# Screening crystals of four elements for a target volume per atom

I am looking for a crystal among 16 crystals of four elements whose volume per atom is 11.5 Å³, give or take 0.3 Å³. Each candidate is calculated separately with PBE+U in VASP 6.6.1. For each candidate I already have the mean atomic mass:

```json
[
  {"candidate": "Tl2FePdF7", "structure": "Imma", "mean atomic mass (u)": 64},
  {"candidate": "Ca4Fe8NiO17", "structure": "P1", "mean atomic mass (u)": 31},
  {"candidate": "MnAg2Si2O6", "structure": "Fdd2", "mean atomic mass (u)": 38},
  {"candidate": "NaTi3CoO8", "structure": "Cm", "mean atomic mass (u)": 27},
  {"candidate": "Li3Ni3TeO8", "structure": "R-3m", "mean atomic mass (u)": 30},
  {"candidate": "BaCrSiO5", "structure": "C2/c", "mean atomic mass (u)": 37},
  {"candidate": "NbVMn2O7", "structure": "Ima2", "mean atomic mass (u)": 33},
  {"candidate": "V4MnFeO12", "structure": "C2", "mean atomic mass (u)": 28},
  {"candidate": "LiMnRhO4", "structure": "Imma", "mean atomic mass (u)": 33},
  {"candidate": "NbVSbO6", "structure": "P-1", "mean atomic mass (u)": 40},
  {"candidate": "Li3Mn3O4F4", "structure": "C2/m", "mean atomic mass (u)": 23},
  {"candidate": "RbMnAsO4", "structure": "Pnma", "mean atomic mass (u)": 40},
  {"candidate": "La4CoCuO8", "structure": "Cmmm", "mean atomic mass (u)": 58},
  {"candidate": "RbMnMo2O8", "structure": "C2/m", "mean atomic mass (u)": 38},
  {"candidate": "Rb2CrMo3O12", "structure": "R-3m", "mean atomic mass (u)": 39},
  {"candidate": "Cs2LiFeF6", "structure": "P-3m1", "mean atomic mass (u)": 44}
]
```

I picked the candidate using earlier results for crystals of four elements, where the volume per atom is mostly larger when the mean atomic mass is higher.

First run: Cs2LiFeF6, giving 18.3 Å³. The value lies above the target, which points to a lower mean atomic mass. The next candidate is NaTi3CoO8, with 27 u, and it yields 11.4 Å³. The result meets the target value 11.5 Å³, so this is the crystal I was looking for.